Finding the right share of Te replaced by Se for a chosen lattice parameter c in Bi2Sb2Te3S3 (Cm)

The task is to find the share of Te replaced by Se at which Bi2Sb2Te3S3 (Cm) has a lattice parameter c of 9.1254 Å, within 0.0100 Å, using PBE+D3(BJ) calculations in VASP. Not every setting is open to calculation. Runs can be carried out at 0, 33.3, 66.7 and 100 % only.

At 100 %, the starting point, the result is 8.9121 Å.

A shortfall at the very edge of the range tells us where not to look. The search therefore continues on the one remaining side with 33.3 %, which returns 9.0856 Å.

That was a move in the right direction, only too short. A run further on, at 0 %, yields 9.1201 Å.

This lands close enough to the target of 9.1254 Å, and the search stops there.